Candidates: 8 crystals of space group P-6. Target formation energy: 0.457 eV/atom, within 0.060 eV/atom. Method: rev-vdW-DF2 in VASP, one candidate at a time.

The volume per atom of every candidate is known from earlier calculations. It is listed below.

\begin{tabular}{lr}
\hline
candidate & volume per atom (Å³) \\
\hline
AlIn2B3As6 & 23.001 \\
GaIn2B3N6 & 13.313 \\
ZrCrN2 & 10.790 \\
AlIn2B3N6 & 12.754 \\
AlIn2B3P6 & 20.651 \\
ZrWN2 & 11.733 \\
ZrMoN2 & 11.697 \\
Ga3In2BN6 & 15.749 \\
\hline
\end{tabular}

Among crystals of space group P-6, a larger volume per atom mostly goes with a higher formation energy. Earlier results show this. The choice of candidate follows it. The opening candidate, ZrWN2, yields -1.171 eV/atom. The value lies below the target. A candidate with a larger volume per atom is needed. AlIn2B3As6, at 23.001 Å³, gives 0.429 eV/atom. The result matches 0.457 eV/atom. This crystal is the answer.